At which strain along [100] under uniaxial stress does the volume per atom of Ta4Nb4As3P5 (Pm) come to 16.620 Å³, within 0.007 Å³? Calculations with PBE, run in VASP 6.6.1, are used to answer this. The available settings are limited to -0.8, 0, +0.8 and +1.6 %.

A first run at 0 % gives 16.571 Å³. So far the result is too low. It is known that stretching a crystal usually gives it more volume. The next setting was therefore +0.8 %, which gave 16.619 Å³. The target is reached within the tolerance, and the search is stopped.